**A target Debye temperature among crystals of space group Cm that contain phosphorus**

Among 11 crystals of space group Cm that contain phosphorus, we seek one with a Debye temperature of 394.8 K, allowing a deviation of 10.0 K. Each candidate is calculated separately with PET-MAD-S 1.6, using UPET 0.3.1. Values of the volume per atom for all candidates, taken from earlier calculations, appear in the following table.

```
candidate     volume per atom (Å³)
Ga2In2Sb2AsP                 27.99
In3BAs2P2                    22.79
Nb3AsP2                      16.50
Al3GaIn2P6                   22.12
WMoSbP3                      16.46
Nb2AsP                       16.76
In8SbAs6P                    28.81
WMoAsP3                      15.38
WMoBiP3                      17.06
In6Sb3As2P                   31.05
In2SbP                       29.95
```

In earlier results for crystals of space group Cm that contain phosphorus, a lower Debye temperature mostly appears together with a larger volume per atom, and the search used this relation to decide which candidates to calculate.

The search starts with In3BAs2P2, whose Debye temperature comes out at 273.0 K.

To bring the value up, the search turns to WMoSbP3, which has a smaller volume per atom of 16.46 Å³. Its result is 471.9 K.

A straight line through the last two results puts the target at a volume per atom of about 18.91 Å³. Of the candidates left, WMoBiP3 comes closest, with 17.06 Å³, and gives 409.4 K.

Being above the target, this calls for a larger volume per atom. The next candidate is therefore Al3GaIn2P6, whose volume per atom of 22.12 Å³ leads to 397.6 K.

That result matches the target of 394.8 K, so this crystal is the one that was sought.